CaMnN2 (P6_3/mmc): the biaxial strain in the (11-20) plane that gives a density of 4.63 g/cm³ within 0.01 g/cm³ is sought. Each run uses PET-OMat-S in UPET 0.3.1. The available settings are 0, +0.5, +1 and +1.5 %, and no others can be run.

Run 1: 0 %, result 4.67 g/cm³. As stretching a crystal usually lowers its density, a value that is too high calls for a step toward +0.5 %. That run gives 4.63 g/cm³. The target is met within tolerance after two runs. No further runs.